This section searches for the biaxial strain in the (100) plane at which BaTiO3 (P4mm) has an in-plane stress of 3.2 GPa, within 0.4 GPa. The runs use PBEsol in ABINIT. At present, the runs are limited to -1.5, -0.75, +0.75 and +1.5 %.

A first calculation at +0.75 % yields 1.7 GPa. It is known that more stretching needs more tensile stress. With the current value too low, the next setting is +1.5 %, and it gives 3.2 GPa. This is within the tolerance, so the search ends here.